This search covers 11 sheets that contain hafnium and targets a work function of 5.2 eV within 0.1 eV. The work function is calculated for each candidate in turn, with PBE+D3(BJ) in GPAW 26.7.0.

The table below lists the mean nearest-neighbour distance for every candidate, taken from earlier calculations.

| candidate | form | mean nearest-neighbour distance (Å) |
|---|---|---|
| ZrHfTaS6 | single layer | 2.5022 |
| ZrHfSe6 | 2 layers | 2.5747 |
| HfTaSe2S2 | 2 layers | 2.5290 |
| HfTe2 | parallel, Te over a deeper Te | 2.8733 |
| HfTaTe2S2 | 2 layers | 2.6005 |
| HfNbSe4 | 2 layers | 2.6180 |
| HfTaSe4 | 3 layers | 2.6151 |
| Hf3Te2Se2S2 | 2 layers | 2.6275 |
| HfTiSe2S2 | single layer | 2.4990 |
| HfVS4 | 2 layers | 2.4144 |
| Zr2HfVSe8 | single layer | 2.5990 |

Among sheets that contain hafnium, a larger mean nearest-neighbour distance has mostly gone with a smaller work function in earlier results. We use this to pick candidates.

1. The first candidate is HfTaTe2S2, with a work function of 4.7 eV.
2. The result is below the target. Next is HfTiSe2S2, with a smaller mean nearest-neighbour distance of 2.4990 Å, giving 5.4 eV.
3. Fitting a straight line to the last two results gives a mean nearest-neighbour distance near 2.5280 Å. Running HfTaSe2S2, at 2.5290 Å, yields 5.0 eV.
4. By a linear estimate the target lies at a mean nearest-neighbour distance of about 2.5140 Å. ZrHfTaS6 (2.5022 Å) is the nearest candidate left and gives 5.2 eV.

This crystal is the one we were looking for, and the search ends here after four runs.